Task: find the share of Bi replaced by Sb at which the volume per atom of InBi2 (P6/mmm) reaches 28.34 Å³, within 0.20 Å³. We answer this with PBEsol calculations in VASP 6.6.1. The available settings are 0, 25, 50, 75 and 100 %. No other values can be used.

The first run is at 100 %. It gives 26.85 Å³.

The first run used the setting at one end of the range, and its value is too low. Only settings on one side are left. The next run uses 75 %. It gives 27.63 Å³.

We draw a straight line through the last two results. It meets the target at about 52 %. We run at 50 %, the closest setting we have, and get 28.42 Å³.

We are close enough to 28.34 Å³ now, so we stop. In total we made three runs.

The next table shows every run described above, in order.

| share replaced (%) | volume per atom (Å³) |
|---|---|
| 100 | 26.85 |
| 75 | 27.63 |
| 50 | 28.42 |